We search for the biaxial strain in the (001) plane that brings the volume per atom of KTcO4 (I4_1/a) to 16.761 Å³. The tolerance is 0.030 Å³. All runs use PBEsol in VASP 6.6.1. The runs are limited to -1.6, -0.8, 0, +0.8 and +1.6 %.

The search begins with a run at -0.8 %, which gives 16.627 Å³.

The value so far is too low. We know that stretching a crystal usually gives it more volume. This points to +0.8 % as the next setting. It gives 16.926 Å³.

Drawing a straight line through the last two results gives about -0.08 %. The nearest setting we can use is 0 %. There the value is 16.776 Å³.

This is close enough to the target of 16.761 Å³. The search is complete.